## Which value of the share of Zn replaced by Mg gives ZnCdO2 (Cm) the wanted density

Using PBEsol in GPAW, we searched for the share of Zn replaced by Mg at which ZnCdO2 (Cm) has a density of 5.38 g/cm³, within 0.06 g/cm³. Only 0, 25, 50, 75 and 100 % are available as settings for the runs.

Starting at 25 %, we obtain 6.02 g/cm³. This is too high. To find the direction, we made a second run at 0 %, which gives 6.35 g/cm³.

From a straight line through the last two results, the target lies at about 73 %. At 75 %, the closest setting, the value is 5.39 g/cm³. This meets the target within the tolerance. The search required three runs.